We search 13 crystals that contain zinc for a density of 4.76 g/cm³ within 0.10 g/cm³, computing one candidate at a time with r2SCAN in VASP.

You start from the known mean atomic masses of the candidates, listed below.

<table>
<tr><th>candidate</th><th>structure</th><th>mean atomic mass (u)</th></tr>
<tr><td>ZnHg2Te3</td><td>Imm2</td><td>141.6</td></tr>
<tr><td>ZnGeN2</td><td>Pna2_1</td><td>41.5</td></tr>
<tr><td>ZnAg6Sn</td><td>Pmm2</td><td>103.9</td></tr>
<tr><td>ZnGeTe2</td><td>P4/mmm</td><td>98.3</td></tr>
<tr><td>MgZnNi2</td><td>Heusler</td><td>51.8</td></tr>
<tr><td>ZnSnN2</td><td>Pna2_1</td><td>53.0</td></tr>
<tr><td>MgZn2S3</td><td>Imm2</td><td>41.9</td></tr>
<tr><td>LiZnF3</td><td>cubic perovskite</td><td>25.9</td></tr>
<tr><td>Zn4TeSe2S</td><td>Pmm2</td><td>72.4</td></tr>
<tr><td>ZnInB4</td><td>Pmmm</td><td>37.2</td></tr>
<tr><td>MgZn2CdS4</td><td>I-42m</td><td>49.5</td></tr>
<tr><td>Mg3Zn3Se5O</td><td>R32</td><td>56.7</td></tr>
<tr><td>Zn3HgSe4</td><td>P3m1</td><td>89.1</td></tr>
</table>

Earlier results for crystals that contain zinc show that a higher mean atomic mass mostly goes with a higher density. We use this to choose the next candidate.

First you compute ZnHg2Te3 and get 7.12 g/cm³.

That is too high, so the next candidate has a lower mean atomic mass: ZnGeTe2, with 98.3 u. It gives 6.56 g/cm³.

Since the value exceeds the target, Zn4TeSe2S comes next, with a lower mean atomic mass of 72.4 u. It gives 5.18 g/cm³.

Joining the last two results by a straight line, you expect the target at a mean atomic mass of about 64.5 u. You pick Mg3Zn3Se5O, at 56.7 u, and get 4.36 g/cm³.

After four runs, the search stops. The results and the search rule put the mean atomic mass of the wanted crystal between 56.7 u and 72.4 u. No untried candidate falls in this window, so the search returns no crystal. Of all results, Mg3Zn3Se5O comes closest, with 4.36 g/cm³.